The aim is to find the biaxial strain in the (0001) plane at which the in-plane stress of TaNbSe2S2 (P3m1) equals 2.69 GPa, within a tolerance of 0.70 GPa. The calculations use PBE+D3(BJ) in GPAW. The set of settings at which calculations were possible is limited to -3, -1.5, +1.5 and +3 %.

Calculated at -1.5 %, the value is -3.64 GPa. The value obtained so far is too low. Since more stretching needs more tensile stress, the next run uses +3 %, which gives 5.88 GPa.

A straight line through the preceding two runs meets the target at approximately +1.5 %. Since +1.5 % is the nearest setting available, the calculation is made there, giving 3.10 GPa. Since this agrees with the target of 2.69 GPa to within the tolerance, the search concludes after three runs.